# VGe2SbTe5 (P3m1): adjusting biaxial strain in the (0001) plane to reach a prescribed mean nearest-neighbour distance

The question addressed is which biaxial strain in the (0001) plane brings the mean nearest-neighbour distance of VGe2SbTe5 (P3m1) to 2.8852 Å, within 0.0020 Å. Answers are obtained from rev-vdW-DF2 calculations carried out in VASP 6.6.1. Within this study, a crystal can be evaluated at -1.6, -0.8, 0, +0.8 and +1.6 % only.

A first calculation is made at 0 % and returns 2.8758 Å.

So far the value is too low. It is known that stretching a crystal usually moves its atoms apart. The search therefore moves to +0.8 %, and the result is 2.8848 Å.

The result lies within the tolerance, so the search is concluded.